SrTi2PbO6 (Pmm2): locating a target band gap as a function of pressure

For SrTi2PbO6 (Pmm2), the pressure yielding a band gap of 2.042 eV to within 0.006 eV is sought. PBE calculations with GPAW 26.7.0 are used for this purpose. The accessible settings were limited to 0, 4, 8, 12 and 16 GPa, and no intermediate values were considered.

The first run, at 0 GPa, gives 2.265 eV.

The value from the first run at an extreme setting was found to be too high, which left settings on one side only. 8 GPa was taken next and gave 2.071 eV.

The change was in the correct direction yet insufficient. A run further along, at 12 GPa, yields 2.053 eV.

A linear estimate from the last two runs places the target near 14.4 GPa, so the closest available setting, 16 GPa, is used next and yields 2.038 eV.

The result falls within the tolerance, and the search was terminated at this point.